To find the strain along [001] under uniaxial stress at which the minimum direct gap of Ga3AlAs4 (Cm) comes to 0.60 eV (within 0.01 eV), I did a series of PBE calculations with CP2K 2026.2. For the geometries, I used structures relaxed with PBEsol. Runs are possible at 0, +1.5, +3 and +4.5 % and at no setting in between.

First I tried 0 % and got 0.68 eV. After the first result came back too high at an end of the range, the search could only go one way. +3 % was next in line and returned 0.51 eV.

The last two runs, joined by a straight line, point to roughly +1.4 %. I used +1.5 %, the closest available, and it gave 0.60 eV. With that, the target of 0.60 eV is met within the tolerance, and the search is done.